### Candidate search for a given volume per atom among crystals of four elements

Target: a volume per atom of 14.50 Å³, within 0.50 Å³, among 11 crystals of four elements. Candidates are calculated one at a time with MACE-MPA-0 in MACE. Candidates and their known mean atomic mass:

| candidate | structure | mean atomic mass (u) |
|---|---|---|
| SrCuPbO3 | C2/c | 68 |
| K2NbSbO6 | Pmm2 | 39 |
| SiPbB2O6 | R-3 | 35 |
| Y2Pt2GeSn | P-4m2 | 127 |
| TaNbB2O8 | I-4m2 | 35 |
| NaLiMn4S8 | F-43m | 36 |
| Hf2TiNbO8 | P-4m2 | 52 |
| Sr2ZrTiO6 | P4mm | 41 |
| LaTi2BiO6 | R32 | 54 |
| Sc2ZnSnO6 | P-6m2 | 37 |
| Al4SbAsP2 | R3m | 46 |

Guide for the choice: in earlier results on crystals of four elements, those with a higher mean atomic mass mostly had a larger volume per atom.

First candidate: Y2Pt2GeSn. Its volume per atom is 23.78 Å³.

A candidate with a lower mean atomic mass should bring the value down. The next one is SrCuPbO3, whose mean atomic mass is 68 u, and it gives 15.25 Å³.

The last two results, joined by a straight line, place the target near a mean atomic mass of 63 u. LaTi2BiO6, with 54 u, is closest of those left. Result: 12.60 Å³.

In total, three runs were made. The wanted mean atomic mass was expected between 54 u and 68 u, judging by the results and the rule that directed the search. The untried candidates all lie outside this range. The closest result belongs to SrCuPbO3: 15.25 Å³.